# Which strain along [0001] under uniaxial stress gives the Drude plasma energy we want for Al3Ni2 (P-3m1)

The question for this entry: at which strain along [0001] under uniaxial stress does the Drude plasma energy of Al3Ni2 (P-3m1) reach 5.37 eV, within 0.01 eV? We answer it with PBEsol calculations in VASP. Only 0, +1, +2 and +3 % are available as settings for a run.

The first run, at 0 %, gives 5.44 eV. With the first run at an end of the range and its value too high, there is just one side left to search. Next in line is +1 %, giving 5.42 eV.

Fitting a straight line to the last two runs gives an estimate of about +3.5 %. We take +3 %, as close as we can get, and obtain 5.35 eV. The linear estimate from the two latest results is about +2.4 %. At +2 %, the nearest available setting, the result is 5.37 eV. That is within the tolerance, so the search ends here.